### Finding the share of Se replaced by Te that gives ZnHgSe2 (P3m1) a target mean nearest-neighbour distance

The aim here is to find the share of Se replaced by Te at which ZnHgSe2 (P3m1) has a mean nearest-neighbour distance of 2.6289 Å, within 0.0100 Å, using PET-MAD-S 1.6 calculations in UPET. Only the settings 0, 16.7, 66.7, 83.3 and 100 % are available for runs in this workflow.

A first calculation at 100 % returns 2.7008 Å. The first run used a setting at the end of the available range, and its result was too high. Only settings on one side therefore remain, and the next to try is 83.3 %, which gives 2.6503 Å. The step was not large enough. Going on to 66.7 % gives 2.5991 Å. Neither 66.7 % nor 83.3 % gives a result within the tolerance, although the target of 2.6289 Å lies between their values and no setting exists between them. The best available is 83.3 % with 2.6503 Å. By straight-line interpolation, the target would be reached at about 76 %.